For 16 crystals that contain indium, the aim was to find one with a formation energy of -0.318 eV/atom, within 0.050 eV/atom. The formation energy was obtained one candidate at a time, with MACE-MPA-0 in MACE 0.3.16. The table below gives the volume per atom for each candidate, as obtained in earlier calculations.

| candidate | structure | volume per atom (Å³) |
|---|---|---|
| Ga2InB2P5 | I-4m2 | 17.617 |
| Al2In6Sb5As3 | C2 | 31.938 |
| In2AsP | P3m1 | 28.084 |
| Mg5In | R32 | 22.940 |
| Al3InAs2N2 | P3m1 | 17.584 |
| Al3Ga2InAs6 | Pm | 24.430 |
| YScInN3 | P3m1 | 13.106 |
| Hf2InN | P6_3/mmc | 16.800 |
| In2Cu3Au | P-6m2 | 17.041 |
| LiIn | CsCl type | 19.539 |
| GaInBi2S6 | P-6m2 | 25.235 |
| LaIn2BiO6 | P-3m1 | 15.879 |
| YSc2InN4 | Pmmm | 12.696 |
| Ti12Al3InN4 | Im-3m | 14.267 |
| Al3Ga2InN6 | Pm | 11.767 |
| InCu2AgAu2 | I4mm | 17.954 |

In the search, use was made of earlier results for crystals that contain indium, which show that a higher formation energy is mostly found together with a larger volume per atom.

1. The search was started with YScInN3, which gave -1.101 eV/atom.
2. Too low a result was obtained, and the next candidate, LiIn, was picked for its larger volume per atom of 19.539 Å³. Its result is -0.290 eV/atom.

This crystal is therefore the one that was looked for, and the search was ended there.